# Pressure as a control on the volume per atom of H7C11N (P2_1/c)

The task is to find the pressure at which the volume per atom of H7C11N (P2_1/c) reaches 8.369 Å³, within 0.060 Å³, using rVV10 calculations in the unnamed plane-wave code. Only the settings 0, 1, 2 and 4 GPa were available for the runs.

With the setting at 0 GPa, the first result is 9.111 Å³. With the value too high, the choice of the next setting follows from the fact that pressure lowers the volume per atom. It is 1 GPa, with a result of 8.651 Å³. Drawing a straight line through the last two results puts the target at about 1.6 GPa. Of the available settings, 2 GPa is nearest, and it gives 8.336 Å³. With this value inside the tolerance, the search stops after three runs.